Search among crystals of space group P6/mmm for a given density

The question here is which of 14 crystals of space group P6/mmm has a density of 2.4 g/cm³, within 0.2 g/cm³. I calculated the density for one candidate at a time with PBE in the unnamed code.

The candidates and their known mean atomic masses are as follows.

| candidate | mean atomic mass (u) |
|---|---|
| Al3Pd2Si | 53.65 |
| Fe | 55.84 |
| TaAl3O | 55.58 |
| Ge2SbO | 70.75 |
| MgTl4 | 168.36 |
| BI | 68.86 |
| Sc2ZrN3 | 37.19 |
| SnBiO2 | 89.92 |
| Na2Sr2Te3 | 86.29 |
| Sc2W | 91.25 |
| Rh2Ru | 102.30 |
| Zn4SeO3 | 48.56 |
| Be2S | 16.69 |
| CdH | 56.71 |

Earlier results show a tendency among crystals of space group P6/mmm: a higher mean atomic mass mostly goes with a higher density. This served as a guide for the choice.

I began with Sc2W, which gave 7.5 g/cm³. As the result was above the target, the next candidate needed a lower mean atomic mass. Be2S, with 16.69 u, gave 2.4 g/cm³. With this result inside the tolerance, this crystal is the one sought, found after two runs.